**Finding a target density among crystals that contain nitrogen**

The task is to find, among 12 crystals that contain nitrogen, one with a density of 4.80 g/cm³, within 0.40 g/cm³. Candidates are calculated one by one with PET-OMat-S in UPET.

For each candidate the mean atomic mass is available in advance:

| candidate | mean atomic mass (u) |
|---|---|
| Ca6SiBiN2 (Fm-3m) | 50.55 |
| CaMgHN (Imma) | 19.85 |
| Sc8AlInN10 (P4/m) | 32.08 |
| Ta2VWN4 (P3m1) | 81.59 |
| Nb4C3N (P-6m2) | 52.71 |
| TaNbN2 (Pmma) | 75.47 |
| Ti2N (rutile) | 36.58 |
| Y2Sc2GaN5 (Cm) | 40.75 |
| Zr3HfN4 (P-6m2) | 63.52 |
| VMoN2 (P-6m2) | 43.73 |
| Hf6TaC4N3 (R3m) | 95.85 |
| HgIr3N (Pm-3m) | 158.25 |

Earlier data on crystals that contain nitrogen help here. Those with a higher mean atomic mass tend to have a higher density. So the mean atomic mass points to the next candidate. The search begins with Hf6TaC4N3, whose density is 13.24 g/cm³. The result is above the target. So the next pick is Sc8AlInN10, with a lower mean atomic mass of 32.08 u. It gives 4.66 g/cm³. This is the crystal that was sought.